Aim: among 15 crystals that contain lanthanum, find one with a formation energy of −0.7666 eV/atom (tolerance 0.1000 eV/atom). Each candidate is calculated in turn with PBE, using VASP.

From previous calculations, the mean nearest-neighbour distance of each candidate is as follows.

```
candidate           mean nearest-neighbour distance (Å)
NaSrLaTeO6 (F-43m)                               2.1405
CaLaInO4 (I4mm)                                  2.1368
Ca3LaSi8 (P-4m2)                                 2.5688
LaTaP2Cl2 (R-3m)                                 2.6073
LaTiSi2 (Pmc2_1)                                 2.6129
LaLuO3 (Pnma)                                    2.2401
BaLaBi (I4/mmm)                                  3.5628
LaTeCl (Pnma)                                    3.1177
LaYAl2O6 (P-3m1)                                 1.9595
LaLuTa2O8 (P-1)                                  1.9777
LaCuPb (P6_3/mmc)                                2.9415
La2Al3Ru (R-3m)                                  2.9604
LaCrSbO (P4/nmm)                                 2.5274
LaLuCu2O4 (C2/m)                                 1.9506
La2ZnNiS6 (R-3)                                  2.4474
```

Past results for crystals that contain lanthanum: where the mean nearest-neighbour distance is larger, the formation energy is mostly higher too. Choosing candidates on that basis.

1. The first crystal calculated is NaSrLaTeO6, giving −2.1779 eV/atom.
2. Result below target. Next candidate LaTiSi2, whose mean nearest-neighbour distance of 2.6129 Å is larger. It gives −0.5074 eV/atom.
3. A straight line through the last two results puts the target at a mean nearest-neighbour distance of about 2.5396 Å. Nearest of those left is LaCrSbO, at 2.5274 Å, and it gives −1.5796 eV/atom.
4. The value is too low, so the next pick has a larger mean nearest-neighbour distance. LaTaP2Cl2, with 2.6073 Å, gives −0.6765 eV/atom.

This crystal meets the target of −0.7666 eV/atom. Search ended after four runs.